Locating the pressure at which BaTe (rock salt) reached the desired mean nearest-neighbour distance

The question was at which pressure the mean nearest-neighbour distance of BaTe (rock salt) would reach 3.5234 Å, within 0.0050 Å. Calculations with SCAN in VASP were used to answer it. Calculations could be performed at 0, 1, 2 and 3 GPa, and at these settings alone.

At 1 GPa, the first calculation yielded 3.4925 Å. So far the result had been too low. It is known that pressure usually brings the atoms closer together. The search therefore moved to 0 GPa, and this gave 3.5261 Å. This result met the target of 3.5234 Å within the tolerance, which ended the search after two runs. Interpolated between the runs, the setting for exactly 3.5234 Å came out at about 0.08 GPa.